**Hunting for a particular defect formation energy among magnesium vacancies**

Among 17 magnesium vacancies, is there one whose defect formation energy comes to 8.24 eV, within 0.30 eV? The defect formation energy of each candidate is worked out in turn, using PBEsol in Quantum ESPRESSO 7.5.

For each candidate, the outward shift of the neighbours has already been calculated. Those values are as follows.

| candidate | crystal structure | defect | mean outward shift of neighbours (Å) |
|---|---|---|---|
| Mg2SiGeN4 | P2_1 | Mg vacancy (site 1 of 2), cell of 31 atoms | 0.18 |
| Mg | fcc | Mg vacancy, cell of 26 atoms | -0.03 |
| MgTi2O4 | spinel | Mg vacancy, cell of 27 atoms | 0.10 |
| Mg3Al2O6 | R3m | Mg vacancy (site 2 of 3), cell of 43 atoms | 0.19 |
| Mg2Pd3O8 | P6_3mc | Mg vacancy (6-fold site), cell of 25 atoms | 0.06 |
| MgSiN2 | I-42d | Mg vacancy, cell of 31 atoms | 0.16 |
| MgTiAlInN4 | P3m1 | Mg vacancy, cell of 31 atoms | 0.03 |
| MgGa2O4 | spinel | Mg vacancy, cell of 27 atoms | 0.12 |
| MgSiO3 | C2/m | Mg vacancy, cell of 29 atoms | 0.01 |
| MgZn2O3 | R3 | Mg vacancy (site 1 of 2), cell of 23 atoms | 0.20 |
| Mg2Au3 | P-3m1 | Mg vacancy, cell of 29 atoms | -0.06 |
| SrMgSe2 | R-3m | Mg vacancy, −1.5% biaxial strain in the (0001) plane, cell of 27 atoms | 0.13 |
| Mg2SiGeO6 | R3 | Mg vacancy (site 1 of 2), cell of 39 atoms | 0.08 |
| Mg2Ti3O8 | P6_3mc | Mg vacancy (6-fold site), cell of 25 atoms | 0.12 |
| MgZn3O4 | Pm-3m | Mg vacancy, cell of 31 atoms | 0.12 |
| MgMnTe2 | P3m1 | Mg vacancy (site 1 of 3), cell of 35 atoms | -0.25 |
| CaLi4MgSi2 | R3m | Mg vacancy, cell of 31 atoms | -0.17 |

Earlier results for magnesium vacancies show that those with a larger outward shift of the neighbours mostly have a higher defect formation energy as well, which helps to guide the choice.

First up is the Mg vacancy in Mg2Pd3O8: its defect formation energy comes out at 7.50 eV. Too low, so we turn to a larger outward shift of the neighbours, choosing the Mg vacancy in MgTi2O4 (0.10 Å), which gives 1.54 eV. The result for the Mg vacancy in MgTi2O4 moved away from the target, against the rule of thumb, so the outward shift of the neighbours is not all that counts. The search goes on. Since the value is below the target, a crystal with a larger outward shift of the neighbours comes next. The Mg vacancy in MgZn2O3, whose outward shift of the neighbours is 0.20 Å, yields 8.22 eV. At 8.22 eV, the Mg vacancy in MgZn2O3 is close enough to 8.24 eV, so the search ends after three runs.